**Searching among point defects in crystals that contain zinc for a chosen maximum gap near the Fermi level**

Calculations with r2SCAN+rVV10 in VASP, made one candidate at a time, are used to find which of 8 point defects in crystals that contain zinc reaches a maximum gap near the Fermi level of 1.54 eV, within 0.03 eV.

Earlier calculations already give the distance to the site's neighbours of each candidate, as the table below shows.

| candidate | crystal structure | defect | mean distance to neighbours (Å) |
|---|---|---|---|
| Mg2ZnCd3Te6 | C222 | 16.7% Sb | 2.7416 |
| MgZnO2 | Cm | 25% La, −2% biaxial strain in the (10-10) plane | 2.2460 |
| ZnCdHgS3 | C2 | Ga-doped, cell of 24 atoms | 2.3180 |
| ZnPbS2 | R3m | F-doped, cell of 28 atoms | 2.2249 |
| ZnSiN2 | Pna2_1 | 25% Ga | 1.9200 |
| MgZnSe2 | P3m1 | 25% Ga | 2.5647 |
| Mg3Zn5O8 | Pm | F-doped, cell of 32 atoms | 2.1603 |
| Zn3Cd2S5 | R3m | Cu-doped, cell of 30 atoms | 2.3069 |

Among point defects in crystals that contain zinc, a larger distance to the site's neighbours has usually gone together with a smaller maximum gap near the Fermi level. That pattern steers the search. For MgZnSe2 with 25% Ga, the first crystal calculated, the maximum gap near the Fermi level is 1.58 eV. To bring the value down, the next choice has a larger distance to the site's neighbours: Mg2ZnCd3Te6 with 16.7% Sb, at 2.7416 Å, giving 1.55 eV. With that result, the search has found its crystal, after two runs.